Setting the mean nearest-neighbour distance of YNbCS (R3m) by variation of pressure

A search was made for the pressure that brought the mean nearest-neighbour distance of YNbCS (R3m) to 2.3651 Å, within 0.0010 Å, using calculations with r2SCAN in VASP 6.6.1. No settings other than 0, 1.5, 3 and 6 GPa could be used for the runs.

A first calculation was carried out at 0 GPa and gave 2.3903 Å. The current value was too high, and because pressure usually brings the atoms closer together, the search turned to the side this implied. At 3 GPa the result was 2.3771 Å.

From a linear estimate based on the last two runs, the target was expected at about 5.7 GPa. The next run, at 6 GPa, gave 2.3650 Å. This value satisfied the tolerance set for the target, and the search finished after three runs in total.

The runs described above are listed below in the order in which they were made.

```
pressure (GPa)	mean nearest-neighbour distance (Å)
0	2.3903
3	2.3771
6	2.3650
```